# Finding a crystal with a set density among crystals that contain antimony

Which of 9 crystals that contain antimony reaches a density of 5.166 g/cm³? A deviation of up to 0.100 g/cm³ is accepted. The candidates are calculated one after the other, using PET-OMat-S in UPET 0.3.1.

The following table gives each candidate with its mean atomic mass, known beforehand.

| candidate | structure | mean atomic mass (u) |
|---|---|---|
| CaFeSbF | P4/nmm | 59.2 |
| Al3Sb3As5P | P3m1 | 71.0 |
| In5SbP4 | R3m | 82.0 |
| Ba2ZnBiSb | Ima2 | 134.2 |
| In6SbAs5 | P3m1 | 98.8 |
| Al4Ga2Sb3As3 | Pm | 69.8 |
| LaScSb4 | Amm2 | 111.8 |
| ZrTiCo2Sb2 | P-4m2 | 83.4 |
| AlInBSb3 | Cc | 86.3 |

Earlier results for crystals that contain antimony show a trend. Those with a higher mean atomic mass mostly have a higher density. This guides the choice of candidates.

1. The first candidate is In6SbAs5. Its density comes out as 5.330 g/cm³.
2. The value lies above the target. So the next candidate should have a lower mean atomic mass. AlInBSb3 is chosen, at 86.3 u. Its result is 5.192 g/cm³.

Its value meets the target of 5.166 g/cm³ within the tolerance. The search stops with this crystal.